Tuning WMoO6 (P4mm) to a chosen lattice parameter c by varying the share of O replaced by N

Using SevenNet 0.13.0 with SevenNet-0, we search for the share of O replaced by N at which WMoO6 (P4mm) has a lattice parameter c of 4.03 Å, to within 0.01 Å. Runs can be done at 0, 4.17, 8.33 and 16.67 %, but not at any setting in between or beyond.

A first calculation at 0 % yields 3.98 Å. Starting at one end of the range gave a value below what we want. From here the search can only go one way, so we try 8.33 %. The result is 4.03 Å. That meets the target of 4.03 Å. The search is complete after two runs.